Among 11 crystals that contain indium, we looked for a transverse speed of sound of 4.727 km/s, within 0.100 km/s. The transverse speed of sound was computed with PET-OMAD-S in UPET 0.3.1 for one candidate at a time. Earlier calculations provide the mean nearest-neighbour distance for all candidates. The table lists them.

```
candidate      structure  mean nearest-neighbour distance (Å)
InSb                C2/m                                3.246
Al3InP4            I-42m                                2.387
CaInGe             P-62m                                2.897
Ga3InP4            I-42m                                2.378
ScInN2             P-3m1                                2.271
In2AsP             I-42d                                2.571
YSc4InN6              Cm                                2.235
Ga4In2SbAs3P2         P1                                2.433
Sc4GaInN6           C2/m                                2.183
Ga5InSbAs5          P3m1                                2.474
InAg2Au             P3m1                                2.869
```

The choice of candidates followed a trend from earlier results for crystals that contain indium. In these, the transverse speed of sound mostly falls as the mean nearest-neighbour distance rises.

The first candidate is Al3InP4. Its transverse speed of sound is 3.508 km/s. The value is too low. The next candidate, Sc4GaInN6, has a smaller mean nearest-neighbour distance of 2.183 Å and gives 4.660 km/s. Its value matches 4.727 km/s within the tolerance, so this crystal is the one we looked for.